### Al4Se3S (P3m1): setting the density by biaxial strain in the (0001) plane

Search log for Al4Se3S (P3m1): which biaxial strain in the (0001) plane gives a density of 3.37 g/cm³, with a tolerance of 0.01 g/cm³? Each point is a MACE-MPA-0+D3(BJ) calculation in MACE. Of all possible settings, only -3, -1.5, 0, +1.5 and +3 % can be used in a run.

A first run is made at 0 % and gives 3.30 g/cm³.

Because stretching a crystal usually lowers its density, a value that is too low means stepping toward -1.5 %. Result: 3.37 g/cm³. Close enough to 3.37 g/cm³. Done after two runs.